A target band gap among sheets that contain phosphorus

Which of 9 sheets that contain phosphorus has a band gap of 1.05 eV, within 0.06 eV? We calculate band gap for one candidate at a time, at the PBE+D3(BJ) level with GPAW. For each candidate, the mean nearest-neighbour distance from earlier calculations is shown below.

\begin{tabular}{lrr}
\hline
candidate & form & mean nearest-neighbour distance (Å) \\
\hline
PtPBr & 2 layers & 2.483 \\
ZrTiP2Cl2 & single layer & 2.499 \\
TaPbPCl & single layer & 2.541 \\
TiPI & 4 layers & 2.563 \\
Zn2PI & 3 layers & 2.405 \\
CdHgPCl & 2 layers & 2.546 \\
P2Se3 & single layer & 2.300 \\
Hf2P3I3 & single layer & 2.626 \\
Be2PI & single layer & 2.177 \\
\hline
\end{tabular}

The choice of candidates relies on a trend from earlier results for sheets that contain phosphorus: a larger mean nearest-neighbour distance mostly goes with a smaller band gap.

The calculation for CdHgPCl comes first and returns 0.00 eV. Since the value is too low, Zn2PI is tried next, having a smaller mean nearest-neighbour distance of 2.405 Å. It yields 0.98 eV. A smaller mean nearest-neighbour distance is needed, and P2Se3 (2.300 Å) is calculated next, returning 1.80 eV. Combining the completed calculations with the search criterion places the mean nearest-neighbour distance of the sought crystal between 2.300 Å and 2.405 Å. None of the untested candidates lies within this window. Among the crystals computed so far, Zn2PI came closest, with 0.98 eV.